For Ba2SnO4 (I4/mmm) I look for the pressure that brings the band gap to 3.026 eV, give or take 0.010 eV, using PBEsol in VASP. The settings available to me are 0, 1.5, 3 and 4.5 GPa, and no others.

Starting point: 0 GPa, giving 2.762 eV.

My first run was at one end of the range of settings, and its value came out too low. That leaves only settings on one side, so I ran 1.5 GPa next. It gives 2.851 eV.

A straight line through the last two runs reaches the target at about 4.4 GPa. The nearest available setting is 4.5 GPa, which gives 3.022 eV.

This is close enough to 3.026 eV, and the search ends.

I list the runs above again in the table, in the order in which they were made.

```
pressure (GPa),band gap (eV)
0,2.762
1.5,2.851
4.5,3.022
```